Screening crystals of space group P2_1/c by mean nearest-neighbour distance

The task is to find which of 14 crystals of space group P2_1/c has a mean nearest-neighbour distance of 1.632 Å, within 0.040 Å. The mean nearest-neighbour distance is calculated with r2SCAN+rVV10 in the unnamed plane-wave code, one candidate at a time. The following table lists the known mean atomic mass of every candidate.

```
candidate  mean atomic mass (u)
CoP2                       40.3
ZnGe2H6                    24.1
MgSiO3                     20.1
BaSnS2                     80.0
HfO2                       70.2
Sb2O5                      46.2
CrF2                       30.0
ZnPb2H6                    54.0
HgP4                       64.9
FeAsS                      54.3
ZnH6C2                     10.6
SiS2                       30.7
RuAsS                      69.4
HCCl2                      21.0
```

In earlier results for crystals of space group P2_1/c, the crystals whose mean atomic mass is higher mostly have a mean nearest-neighbour distance that is larger. This trend guides the choice.

First we calculate CoP2, which gives 2.194 Å. To bring the value down, we move to a lower mean atomic mass and take ZnH6C2, at 10.6 u. The calculation gives 1.187 Å. The two latest results, taken on a straight line, point to a mean atomic mass of roughly 23.7 u. We choose ZnGe2H6, whose mean atomic mass of 24.1 u is the nearest remaining, and obtain 1.633 Å. The result meets the target of 1.632 Å within the tolerance, and this crystal is the one sought.